Search over share of Al replaced by Ga for a target volume per atom of AlP (zinc blende)

Calculations with PET-OMAD-S+D3(BJ) in UPET are used to find the share of Al replaced by Ga at which the volume per atom of AlP (zinc blende) comes to 19.648 Å³, within 0.020 Å³. The choice of setting is confined to 0, 25, 50, 75 and 100 %, as runs cannot be performed anywhere else.

A first run was made at 100 %, giving 19.544 Å³.

The first run was made at an end of the available range, and the value obtained was too low. Only settings on one side therefore remain, and 75 % is used next. A value of 19.655 Å³ is obtained.

The tolerance is met, so the search is ended here.

By interpolation between the runs, a value of exactly 19.648 Å³ is expected at about 76.6 %.